Among 10 crystals of space group P3m1 that contain palladium, a net spin moment per atom of 1.200 μB (tolerance 0.040 μB) is sought. Each candidate is calculated in turn with PBEsol using VASP. The volume per atom of each candidate is known from previous calculations:

```
candidate    volume per atom (Å³)
NiAuPd2                    14.321
Fe2CuPd                    12.387
Mn2Co3Pd                   11.145
Co3Ag5PdSn3                16.052
CoPd                       12.712
Co5Pd3SiGe3                12.441
Co9Pd5                     12.093
Fe2Co3Pd                   11.546
CoNi2Pd                    11.655
Fe2Co5Pd3                  12.001
```

Earlier results for crystals of space group P3m1 that contain palladium show that those with a larger volume per atom mostly have a smaller net spin moment per atom. This guides the choice.

The search starts with Fe2Co5Pd3, which gives 1.418 μB.

The value is above the target, so CoPd comes next. Its volume per atom, 12.712 Å³, is larger, and its result is 1.053 μB.

A straight line through the last two results puts the target at a volume per atom of about 12.426 Å³. Of the remaining candidates, Co5Pd3SiGe3 comes nearest, with 12.441 Å³. It gives 0.128 μB.

The result for Co5Pd3SiGe3 lies further from the target, although the volume per atom suggested otherwise. The search continues with this in mind. Since the value is below the target, a candidate with a smaller volume per atom follows: Co9Pd5, at 12.093 Å³. Result: 1.225 μB.

The target value 1.200 μB is met by this crystal, and the search stops.